### Finding the right biaxial strain in the (110) plane for a target static permittivity in LiCl (rock salt)

For LiCl (rock salt), I searched for the biaxial strain in the (110) plane that sets its static permittivity to 12.2, within 0.1, using PBEsol in Quantum ESPRESSO. I could only run the calculations at 0, +0.8, +1.6 and +2.4 %, so the answer has to come from those settings.

At 0 %, the result is 11.5. Because I had started at an extreme setting and fallen short, there was only one direction left to go. I moved to +0.8 % and obtained 12.2. That result lies within the tolerance, so two runs were all it took.